### Screening crystals of space group I4_1/amd that contain oxygen for a target effective hole mass

The question is which of 8 crystals of space group I4_1/amd that contain oxygen reaches an effective hole mass of 1.3 mₑ, within 0.1 mₑ. Each candidate is calculated in turn, with r2SCAN in the unnamed code.

Known values of minimum direct gap from earlier calculations are given in the table for each candidate.

| candidate | minimum direct gap (eV) |
|---|---|
| CaAg2O2 | 1.655 |
| WPbO4 | 4.018 |
| HfSiO4 | 6.369 |
| SrAg2O2 | 1.792 |
| ThSiO4 | 5.685 |
| ZnAu2O4 | 1.757 |
| SnO2 | 2.747 |
| BaAg2O2 | 2.167 |

The choice uses a trend seen before in crystals of space group I4_1/amd that contain oxygen. Crystals of this kind with a larger minimum direct gap mostly have a larger effective hole mass.

WPbO4 is calculated first. The effective hole mass is 0.7 mₑ. The result is too low. Next is a crystal with a larger minimum direct gap: ThSiO4, with 5.685 eV. It gives 1.3 mₑ. The result is within the tolerance. This crystal is the answer. The search took two runs.